Which of 14 crystals of the CdI2 type has a minimum optical phonon frequency of 241.0 cm⁻¹, within 9.0 cm⁻¹? We calculate the minimum optical phonon frequency one candidate at a time with PBE+D3(BJ) in GPAW.

For each candidate, the mean nearest-neighbour distance has already been calculated, and these values are collected in the following table.

| candidate | mean nearest-neighbour distance (Å) |
|---|---|
| PtS2 | 2.396 |
| ZrTe2 | 2.881 |
| PtO2 | 2.041 |
| IrSe2 | 2.488 |
| VSe2 | 2.473 |
| NbTe2 | 2.782 |
| NbSe2 | 2.594 |
| NbS2 | 2.467 |
| MgI2 | 2.912 |
| PtSe2 | 2.527 |
| RhTe2 | 2.645 |
| Al2Sn | 2.877 |
| SnSe2 | 2.727 |
| SnS2 | 2.580 |

Since earlier results for crystals of the CdI2 type show a larger mean nearest-neighbour distance mostly accompanying a lower minimum optical phonon frequency, the search among them relied on this tendency.

The search starts with SnS2, for which the minimum optical phonon frequency is 202.9 cm⁻¹.

With the result too low, the search moves to IrSe2, whose mean nearest-neighbour distance of 2.488 Å is smaller, and obtains 152.9 cm⁻¹.

The result for IrSe2 runs against the rule of thumb and away from the target, indicating that the mean nearest-neighbour distance does not fully determine it. The search proceeds. Since the result lies below the target, we turn to a crystal with a smaller mean nearest-neighbour distance, namely PtS2 (2.396 Å), which yields 294.8 cm⁻¹.

The straight line through the last two points reaches the target at a mean nearest-neighbour distance near 2.431 Å, and NbS2, whose mean nearest-neighbour distance of 2.467 Å is closest among those left, yields 234.8 cm⁻¹.

Since this result lies within the tolerance, the crystal is the one sought, and no further candidates were needed.